Search among films that contain tin for a wanted surface energy

The task was to find which of 13 films that contain tin had a surface energy of 0.226 J/m², within 0.030 J/m². The surface energy was calculated with PBE in the unnamed code for one candidate at a time. The table below gives the mean nearest-neighbour distance for each candidate, taken from calculations made earlier.

| candidate | crystal structure | film | mean nearest-neighbour distance (Å) |
|---|---|---|---|
| SnPb4Te2S3(010) | I4mm | 12.5 Å | 2.8579 |
| CuAgSn(001) | I4/mmm | 12.8 Å | 2.7380 |
| SnSe2(110) | I-42d | 13.4 Å | 2.5239 |
| LiNi2Sn(110) | Heusler | 10.6 Å | 2.5241 |
| Ti2NiSn(100) | Ama2 | 6.8 Å | 2.5953 |
| ZnSnN2(100) | Pca2_1 | 5.9 Å | 1.9703 |
| CuAu5Sn6(10-10) | P-3m1 | 11.4 Å | 2.7692 |
| VSn2(010) | Fddd | 9.5 Å | 2.6531 |
| InAuSn(110) | C2/m | 10.7 Å | 2.8006 |
| AuSn(10-10) | NiAs type | 7.6 Å | 2.8300 |
| SnPb4S5(100) | I4/mmm | 6.3 Å | 2.7480 |
| SnPbSe2(11-20) | R-3m | 13.0 Å | 2.8357 |
| Ge2SnTe2S(010) | Cm | 8.4 Å | 2.6619 |

For films that contain tin, earlier results had shown that the mean nearest-neighbour distance and the surface energy mostly moved in opposite directions, with a larger mean nearest-neighbour distance giving a lower surface energy. We relied on this when choosing.

First, InAuSn(110) was calculated, giving a surface energy of 0.510 J/m².

That was too high, so a crystal with a larger mean nearest-neighbour distance came next: SnPb4Te2S3(010), whose mean nearest-neighbour distance was 2.8579 Å. It gave 0.042 J/m².

The last two results, joined by a straight line, suggested a mean nearest-neighbour distance of about 2.8354 Å. The next run was therefore for SnPbSe2(11-20), at 2.8357 Å, and gave 0.229 J/m².

That result matched 0.226 J/m² within the tolerance, so the search stopped after three runs.